## Locating a chosen ionisation energy among films with (0001) faces

The goal is a crystal with an ionisation energy of 5.42 eV, within 0.20 eV. The candidates are 11 films with (0001) faces. We compute them one after another with r2SCAN in VASP 6.6.1. All structures had been relaxed with PBEsol before these calculations. For each candidate, the band gap is known from previous calculations. These values are shown below.

```
candidate       crystal structure                    film  band gap (eV)
Si3N4(0001)                P6_3/m                   5.8 Å          2.784
Al2O3(0001)                  R-3c                   8.7 Å          5.643
CaMg2Bi2(0001)              P-3m1                   7.6 Å          1.251
GdCl3(0001)                P6_3/m                   4.0 Å          4.116
Al2S3(0001)                  R-3c                  10.9 Å          1.763
CaPb2Sb2(0001)                  –  8 Å, Pb at the surface          0.160
GeSn(0001)                   R-3m        14.1 Å, H-capped          0.236
Te(0001)                   P3_221                  11.9 Å          0.349
Sn(0001)                 P6_3/mmc        11.4 Å, H-capped          0.176
SiO2(0001)                 P3_121                  10.9 Å          4.255
MgGeO3(0001)                  R-3                   9.2 Å          4.552
```

The choice of candidates follows a trend in earlier results for films with (0001) faces. There, a larger band gap mostly comes with a higher ionisation energy. The search begins with SiO2(0001). Its ionisation energy is 8.73 eV. The value lies above the target, so we move to a smaller band gap. Te(0001) has 0.349 eV and gives 5.35 eV. This crystal is therefore the one sought, and the search ends.